Finding the share of Ag replaced by Fe that gives Ag (fcc) a target mean nearest-neighbour distance

Which share of Ag replaced by Fe brings the mean nearest-neighbour distance of Ag (fcc) to 2.677 Å, within 0.010 Å? The answer is sought with PBEsol in GPAW. Calculations are available only at the following settings: 0, 25, 50 and 75 %.

A first calculation at 25 % yields 2.815 Å. This is too high, and one run does not show which way to go. A second run at 75 % gives 2.620 Å. The last two runs, joined by a straight line, point to about 60 %. The run at 50 %, the nearest setting, gives 2.677 Å. With this value inside the tolerance, no further runs are needed.